This memo records a search among 11 films that contain carbon for a density of states near the Fermi level of 0.743 states/eV per atom within 0.010 states/eV per atom, calculating one candidate at a time with LDA in VASP. For each candidate, mean nearest-neighbour distance is already available from earlier calculations:

| candidate | crystal structure | film | mean nearest-neighbour distance (Å) |
|---|---|---|---|
| Ta2VCN2(010) | Amm2 | 8.9 Å | 1.9414 |
| HfC(001) | rock salt | 4.6 Å | 2.1745 |
| Co2C(001) | Pnnm | 4.2 Å | 1.8128 |
| Sc3CoC4(100) | Immm | 6.8 Å | 1.7999 |
| HfTi2CN2(10-10) | P-3m1 | 8.0 Å | 2.0116 |
| Ta2NbCN2(010) | Amm2 | 9.1 Å | 2.0404 |
| Zr6CN5(100) | C2/m | 4.8 Å | 2.2089 |
| TaVC2(10-10) | R-3m | 3.5 Å | 2.0179 |
| NbC(001) | rock salt | 17.7 Å | 2.1761 |
| TaMoC2(11-20) | P-6m2 | 5.9 Å | 2.0663 |
| Ti2CN(11-20) | R-3m | 6.0 Å | 1.9876 |

Within films that contain carbon, earlier results link a larger mean nearest-neighbour distance to a lower density of states near the Fermi level in most cases. The selection relies on this.

1. Candidate 1: TaVC2(10-10). Result: 0.587 states/eV per atom.
2. The last value is too low. Moving to a smaller mean nearest-neighbour distance, the next candidate is Ta2VCN2(010), with 1.9414 Å. It gives 0.749 states/eV per atom.

The target of 0.743 states/eV per atom is met by this crystal, and the search stops here.